The volume per atom of CdS (zinc blende) should come to 24.6 Å³, within 0.1 Å³. I searched for the pressure that does this, using PBE in VASP. The calculations can only be done at 0, 2, 4 and 8 GPa, so those are the values to pick from.

I started at 0 GPa. That gave 26.1 Å³.

We are too high at this point. It is known that pressure lowers the volume per atom. That points to 2 GPa, which gives 25.3 Å³.

Drawing a straight line through the last two points gives about 3.7 GPa. The closest I could run was 4 GPa, which gave 24.5 Å³.

This lies within the tolerance of the target. The search took three runs.